Setting the density of CdSn3S4 (R-3m) by strain along [0001] under uniaxial stress

The target is a density of 5.24 g/cm³ for CdSn3S4 (R-3m), within 0.01 g/cm³. To find the strain along [0001] under uniaxial stress that gives it, runs with PET-MAD-S 1.6 in UPET 0.3.1 were made. For this search, the permitted settings are -3, -1.5, 0, +1.5 and +3 % and no others.

A first run at −1.5 % results in 5.29 g/cm³. So far the value is too high. Since stretching a crystal usually lowers its density, the next setting lies on the side that corrects this, and 0 % gives 5.27 g/cm³. At +1.5 %, beyond the last setting in the same direction, the result is 5.24 g/cm³. The target of 5.24 g/cm³ is met within the tolerance, and no further runs are needed.